At what pressure is the density of Zr3TiO8 (I4/mmm) equal to 5.88 g/cm³, within 0.01 g/cm³? We answer with rigid-ion Morse runs in LAMMPS 22 Jul 2025. The available settings are limited to 0, 2, 4 and 6 GPa.

Start at 0 GPa: the result is 5.77 g/cm³. With the value too low and given that pressure raises the density, the search moves to 4 GPa. Result: 5.85 g/cm³.

Drawing a straight line through the last two points puts the target near 5.5 GPa. We run the nearest setting, 6 GPa, and get 5.88 g/cm³. The result meets the target 5.88 g/cm³ within the tolerance, so no further run is needed.